Which of 12 crystals of space group P-43m reaches a volume per atom of 14.75 Å³ within 0.60 Å³? We answer this by calculating each candidate in turn with SevenNet-0 in SevenNet. The known mean atomic mass of all candidates appears in the table below.

```
candidate     mean atomic mass (u)
GaIn3P4                         67
V4Co3Ni5Sn4                     72
GeSn4C3                         73
Y4ZnAs4O                        74
Cu4I3Cl                         84
GaIn3As4                        89
Sc3InN4                         38
GaIn3Sb4                       113
Ga4SbAs3                        78
Ti4Co3Ni5Sn4                    71
CdNiCu3Se4                      75
Zn4Se3S                         66
```

The search draws on earlier results for crystals of space group P-43m, in which the volume per atom is mostly larger where the mean atomic mass is higher.

Our first calculation, on GeSn4C3, returns 18.79 Å³. The result exceeds the target. We therefore pick Zn4Se3S, whose mean atomic mass is lower at 66 u, and obtain 22.76 Å³. Contrary to the rule of thumb, Zn4Se3S takes the value further from the target. The mean atomic mass alone does not decide the outcome, and we continue. Since the value lies above the target, we choose a lower mean atomic mass and calculate Sc3InN4 (38 u), which gives 14.92 Å³. With this result the search finds its crystal and stops after three runs.